Screening of films that contain aluminium for a target ionisation energy

The task is to find, among 8 films that contain aluminium, one whose ionisation energy equals 5.20 eV within 0.02 eV. Each candidate is calculated in turn with GPAW at the PBEsol level.

Values of the mean nearest-neighbour distance are available for all candidates from earlier calculations. They are set out in the following table.

```
candidate         crystal structure    film  mean nearest-neighbour distance (Å)
AlAs(11-20)                wurtzite  12.1 Å                                2.437
AlIn2AsP2(11-20)               P3m1   6.1 Å                                2.461
AlF3(10-10)                    R-3c   5.7 Å                                1.707
AlBAs2(11-20)                   R3m   3.7 Å                                2.095
Al5InP6(010)                     Cm   5.9 Å                                2.361
Al2InP3(11-20)                 P3m1   5.9 Å                                2.373
Al3Ga2InAs6(010)                 Cm  18.3 Å                                2.464
AlIn2P3(100)                   Imm2   8.1 Å                                2.410
```

The choice is guided by earlier results for films that contain aluminium, in which the ionisation energy is mostly lower where the mean nearest-neighbour distance is larger. The search is begun with AlIn2P3(100), for which 5.43 eV is obtained. As the value lies above the target, AlAs(11-20) is selected, having a larger mean nearest-neighbour distance of 2.437 Å. It gives 5.43 eV. Too high a value calls for a larger mean nearest-neighbour distance, and Al3Ga2InAs6(010), with 2.464 Å, is calculated next, yielding 5.14 eV. Too low a value calls for a smaller mean nearest-neighbour distance, and AlIn2AsP2(11-20), with 2.461 Å, is calculated next, yielding 5.31 eV. On the basis of the results obtained and the rule by which the search was guided, the wanted crystal is expected to have a mean nearest-neighbour distance between 2.461 Å and 2.464 Å. No untried candidate falls within this range, and the search is therefore closed without a match. The closest result, 5.14 eV, was obtained for Al3Ga2InAs6(010).